**Screening crystals that contain nitrogen by minimum direct gap**

Among 8 crystals that contain nitrogen, one with a minimum direct gap of 3.85 eV is sought, within 0.10 eV. The minimum direct gap comes from optB88-vdW runs in CP2K 2026.2, one candidate after the other. The crystal structures were relaxed beforehand with rev-vdW-DF2. For every candidate the mean atomic mass is known in advance:

| candidate | structure | mean atomic mass (u) |
|---|---|---|
| ScBN2 | Pmm2 | 20.95 |
| AlB3PN3 | Imm2 | 16.55 |
| InBN2 | Pmmn | 38.41 |
| BN | P6_3/mmc | 12.41 |
| InBN2 | Pmm2 | 38.41 |
| Al3Ga5N8 | Pmm2 | 33.85 |
| AlBN2 | Pmmn | 16.45 |
| AlBN2 | Pmm2 | 16.45 |

In earlier results for crystals that contain nitrogen, mean atomic mass and minimum direct gap mostly move in opposite directions. A candidate with a higher mean atomic mass is therefore expected to have a smaller minimum direct gap.

The first candidate is InBN2 (Pmmn), with a minimum direct gap of 0.61 eV. Since the value is too low, AlBN2 (Pmmn) is tried next for its lower mean atomic mass of 16.45 u. It gives 3.83 eV. This is the crystal that was looked for, so the search ends.